**Crystals that contain yttrium screened for a given mean nearest-neighbour distance**

We searched 13 crystals that contain yttrium for one with a mean nearest-neighbour distance of 3.02 Å, within 0.03 Å, calculating the mean nearest-neighbour distance of each candidate in turn with PBE in GPAW. The mean atomic mass of each candidate was already known and is listed below.

| candidate | structure | mean atomic mass (u) |
|---|---|---|
| YAgSb2 | P4/nmm | 110.1 |
| LuYO3 | P6_3/mmc | 62.4 |
| YPbPSe | P4/mmm | 101.5 |
| YF3 | Pnma | 36.5 |
| YZn5 | P6/mmm | 69.3 |
| Y3BePS4 | P-43m | 48.3 |
| YRu2P2 | I4/mmm | 70.6 |
| CaY2Ge2 | P4/mbm | 72.6 |
| CaY | CsCl type | 64.5 |
| Y2HgP2Br2 | R3m | 85.7 |
| LuYBiSb | R3m | 148.7 |
| YNi2P2 | I4/mmm | 53.6 |
| YGeSn | Cmcm | 93.4 |

For crystals that contain yttrium, earlier results had shown that the mean atomic mass and the mean nearest-neighbour distance mostly rose together, with a higher mean atomic mass giving a larger mean nearest-neighbour distance. We relied on this when choosing.

The first candidate was Y3BePS4, whose mean nearest-neighbour distance came out at 2.38 Å. That was too low, so a crystal with a higher mean atomic mass came next: YGeSn, whose mean atomic mass was 93.4 u. It gave 3.00 Å. With this result close enough to 3.02 Å, the search among the crystals was complete.